We look for the pressure at which MnTe (NiAs type) has a maximum atomic spin moment of 3.777 μB, within 0.009 μB, using PBE calculations in FLEUR. Each crystal structure had been relaxed with PBEsol beforehand. Calculations are available only at the following settings: 0, 0.5, 1 and 2 GPa.

At 0 GPa, the result is 3.819 μB. Starting at an extreme setting gave a value above the target. The remaining candidates therefore all lie on one side, and 0.5 GPa is tried next. The result is 3.778 μB. The result is close enough to the target of 3.777 μB, and the search stops here.